**Screening crystals of space group C2/m for a target density**

Using SevenNet 0.13.0 with SevenNet-0, the density is calculated for one of 11 crystals of space group C2/m after another, until one comes within 0.200 g/cm³ of 4.134 g/cm³. To guide the choice, the mean atomic mass is known for all candidates:

| candidate | mean atomic mass (u) |
|---|---|
| Ba2SiN2Cl2 | 57.38 |
| MgSiO3 | 20.08 |
| Ti3SiO8 | 24.97 |
| Bi4AsTe4I | 154.81 |
| W3MoSi8 | 72.68 |
| InSbOF5 | 43.45 |
| CoNiCu4Sn2 | 76.15 |
| Na2Cu4S3 | 44.04 |
| MgZnSiSe4 | 61.95 |
| Al5GaAs6 | 54.51 |
| TaNbAl6 | 54.47 |

In earlier results for crystals of space group C2/m, the ones with a higher mean atomic mass mostly had a higher density as well. This serves as a guide for the search.

1. The first candidate is CoNiCu4Sn2, and its density comes out as 9.154 g/cm³.
2. To bring the value down, a crystal with a lower mean atomic mass is needed. Ti3SiO8, with a mean atomic mass of 24.97 u, gives 4.154 g/cm³.

So this is the crystal in question, and the search stops after two runs.